# The density of YAl3N4 (Cm) as a function of share of N replaced by P

At which share of N replaced by P does the density of YAl3N4 (Cm) come to 3.597 g/cm³, to within 0.060 g/cm³? This question is addressed through PBEsol calculations carried out in VASP. The runs are restricted to 0, 25, 50, 75 and 100 %, and no other settings are available.

The initial run was made at 0 % and produced 3.853 g/cm³. The first run used the setting at one end of the range, and its value came out too high. That leaves only the settings on one side, so 50 % is tried next. It gives 3.319 g/cm³.

On a straight-line estimate through the last two results, the target lies at about 24 %. The next run was therefore made at 25 %, the nearest possible setting, and gave 3.608 g/cm³. The tolerance is met, and the search is accordingly closed.